# Tuning the volume per atom of CuAg (P4/mmm) by strain along [001] under uniaxial stress

Task: find the strain along [001] under uniaxial stress at which CuAg (P4/mmm) has a volume per atom of 14.098 Å³ ± 0.005 Å³, using PET-OMAD-S in UPET 0.3.1. You can run the calculation at -3, -1.5, 0, +1.5 and +3 %, but at no other setting.

We start at 0 % and obtain 14.021 Å³. The current result is too low. Because stretching a crystal usually gives it more volume, the step goes to +1.5 %. It gives 14.056 Å³.

A straight line through the last two results points to roughly +3.3 %. We take +3 %, the nearest setting available, and get 14.096 Å³. That meets the target 14.098 Å³ within the tolerance. Search complete after three runs.

The following table gives every run described above, listed in the order of execution.

| strain (%) | volume per atom (Å³) |
|---|---|
| 0 | 14.021 |
| 1.5 | 14.056 |
| 3 | 14.096 |